# Matching a required net spin moment per atom within crystals of space group Cmmm

The net spin moment per atom is to be calculated, candidate by candidate, for 10 crystals of space group Cmmm until one matches 0.354 μB within 0.030 μB. All runs use PBEsol in GPAW. Before the calculations, each crystal structure was relaxed with PBE.

For each candidate, the density of states near the Fermi level is known from earlier calculations and is listed below.

| candidate | DOS within 0.2 eV of the Fermi level (states/eV per atom) |
|---|---|
| Fe2CoNi | 0.9 |
| VWO4 | 0.5 |
| CoNiPd2 | 1.5 |
| TiRuO4 | 0.6 |
| CoAg | 1.2 |
| CoNiPt2 | 1.3 |
| Mn2AlGa2 | 0.6 |
| TiVO4 | 0.5 |
| HfVCo4Si4 | 0.6 |
| CrSnS4 | 0.5 |

Among crystals of space group Cmmm, previous calculations indicate that those with a higher density of states near the Fermi level tend to have a larger net spin moment per atom. The search uses this trend.

For CoNiPt2, the first candidate, the net spin moment per atom comes out as 0.855 μB. The result exceeds the target. We turn to Fe2CoNi, whose density of states near the Fermi level is lower at 0.9 states/eV per atom, and obtain 1.837 μB. Contrary to the expected trend, Fe2CoNi moves the result away from the target. The density of states near the Fermi level is clearly not the whole story. To lower the result, the search moves to a lower density of states near the Fermi level with VWO4 (0.5 states/eV per atom), which gives 0.343 μB. This is the crystal sought, and the search ends after three runs.